Identification of a crystal with a specified band gap among crystals that contain zinc

It is asked which of 11 crystals that contain zinc has a band gap of 0.575 eV, within 0.060 eV. The band gap is calculated with PBEsol+D3(BJ) in GPAW 26.7.0 for one candidate at a time. Prior to these calculations, the structures had been relaxed with PBE. For all candidates the mean atomic mass is known in advance. The values are given in the following table.

| candidate | mean atomic mass (u) |
|---|---|
| Na2ZnO2 (Ibam) | 29 |
| ZnS (P6_3mc) | 49 |
| ZnTe (P6_3mc) | 96 |
| ZnGeAsP (I2_12_12_1) | 61 |
| CaZnSn2 (P4/mmm) | 86 |
| ZnAu (NiAs type) | 131 |
| ZnO (P6_3mc) | 41 |
| ZnCd3O4 (P-43m) | 58 |
| ZnSiBiP (R3m) | 83 |
| ZnSe (P6_3mc) | 72 |
| Zn2CdS3 (I-4m2) | 57 |

The selection makes use of the observation, from earlier results for crystals that contain zinc, that a higher mean atomic mass is mostly accompanied by a smaller band gap. The first candidate is ZnCd3O4, for which a band gap of 0.000 eV is obtained. The value is too low. The next candidate is therefore ZnO, whose mean atomic mass is lower, at 41 u, and for which 0.585 eV is obtained. This crystal is therefore the one that was sought, and the search ends.